The target is a minimum direct gap of 0.41 eV, within 0.10 eV, among 13 crystals of four elements. The minimum direct gap is obtained for one candidate at a time from LDA calculations in GPAW 26.7.0.

The volume per atom of each candidate is known from earlier calculations and is listed below.

| candidate | structure | volume per atom (Å³) |
|---|---|---|
| RbPbI2Br | Pmmm | 40.601 |
| Al2In2As3P | Cm | 24.038 |
| KLaTi2O6 | P4/mmm | 11.489 |
| LaTaSn2O6 | Fm-3m | 15.310 |
| Ca2Zn2SeS3 | P3m1 | 24.364 |
| CuBC4N4 | P-43m | 14.960 |
| Mg2SiSnAs4 | I-4 | 24.688 |
| Mg4ZnCdO6 | P-3m1 | 9.635 |
| BiSbTe2S | R3m | 28.628 |
| MgCd2SeS2 | P3m1 | 24.206 |
| Hf2TiSiO8 | I-4m2 | 11.149 |
| BaZr2PbO6 | Pmm2 | 14.085 |
| Li2SbPO6 | R-3 | 8.588 |

The choice is guided by earlier results for crystals of four elements, in which those with a larger volume per atom mostly have a smaller minimum direct gap.

The first candidate is LaTaSn2O6, whose minimum direct gap comes out as 1.16 eV. With the value too high, Al2In2As3P is chosen next for its larger volume per atom of 24.038 Å³. Its result is 0.70 eV. A straight line through the last two results puts the target at a volume per atom of about 29.540 Å³. BiSbTe2S comes nearest among those left, at 28.628 Å³. It gives 0.36 eV. This identifies the crystal sought, after three runs.